## The substitution energy across arsenic-doped crystals and a match to the target

I went looking among 11 arsenic-doped crystals for one with a substitution energy of 1.265 eV (tolerance 0.060 eV), running the unnamed code with r2SCAN+D3(BJ) on one candidate after another. The table below lists the change in volume per atom of each candidate, which I took from earlier calculations.

```
candidate   crystal structure                      defect  change in volume (%)
Pt2Sn3S10                C2/m  As-doped, cell of 45 atoms                 -0.61
NbSe2                P6_3/mmc  As-doped, cell of 24 atoms                 -0.69
TiPdMoS6                   Cm  As-doped, cell of 27 atoms                  1.03
Zr3PtTe4S4                 Pm  As-doped, cell of 24 atoms                 -0.39
WSeS                    P-6m2  As-doped, cell of 24 atoms                 -0.16
NbW2MoS8                 Pmm2  As-doped, cell of 48 atoms                  0.16
PdPt5Se12                C2/m  As-doped, cell of 36 atoms                 -1.58
Bi3SbTe5Se                R3m  As-doped, cell of 40 atoms                 -1.39
Mo4TeSe4S3                 Pm  As-doped, cell of 24 atoms                 -1.03
ZnHg3Se2S2               Pmm2  As-doped, cell of 32 atoms                 -0.40
Mg2InSbN4              Pmn2_1  As-doped, cell of 32 atoms                 -2.08
```

From what we already know about arsenic-doped crystals, a higher substitution energy usually comes with a larger change in volume per atom. That guided the next pick.

The first crystal I calculated was As-doped Zr3PtTe4S4, which gave 1.854 eV. The result exceeded the target, and a candidate with a smaller change in volume per atom was chosen, As-doped Mo4TeSe4S3 at -1.03 %. This gave 1.474 eV. Following a straight line through the last two results, the target lies at a change in volume per atom of about -1.38 %. The nearest crystal left is As-doped Bi3SbTe5Se (-1.39 %), and its result was 1.249 eV. That makes this the crystal I was after, matching 1.265 eV closely enough.